The task: find the strain along [1-100] under uniaxial stress at which InAs (wurtzite) has a volume per atom of 27.928 Å³, to within 0.020 Å³. We compute with GFN1-xTB in tblite 0.8.0. Only -2, -1, 0, +1 and +2 % are available as settings for the runs.

At −1 %, the first calculation yields 28.021 Å³.

The current result is too high. We use the fact that stretching a crystal usually gives it more volume and choose −2 % as the next setting. This run gives 27.929 Å³. With this run the target 27.928 Å³ is met within the tolerance. The search is complete after two runs.